The aim is to find, among 9 crystals with the cubic Laves structure that contain aluminium, one with a maximum zone-centre phonon frequency without LO shift of 402 cm⁻¹, give or take 7 cm⁻¹. Candidates are calculated one by one with PBEsol in VASP. Here is the bulk modulus for each candidate, taken from earlier calculations.

```
candidate,bulk modulus (GPa)
LuAl2,88.6
ScAl2,92.7
SrAl2,51.7
LaAl2,71.8
ZrAl2,119.9
BaAl2,46.8
MgAl2,64.7
CaAl2,59.3
YAl2,84.3
```

Previous results for crystals with the cubic Laves structure that contain aluminium point to a simple pattern. Where the bulk modulus is higher, the maximum zone-centre phonon frequency without LO shift is mostly higher as well, and the search follows that.

First up is LuAl2, which gives 432 cm⁻¹.

Too high, so the next pick has a lower bulk modulus. That is LaAl2, at 71.8 GPa, and it comes out at 330 cm⁻¹.

The last two results, taken on a straight line, suggest a bulk modulus of roughly 83.7 GPa. Nearest to that among the rest is YAl2 (84.3 GPa), giving 398 cm⁻¹.

This crystal meets the target, so the search is done.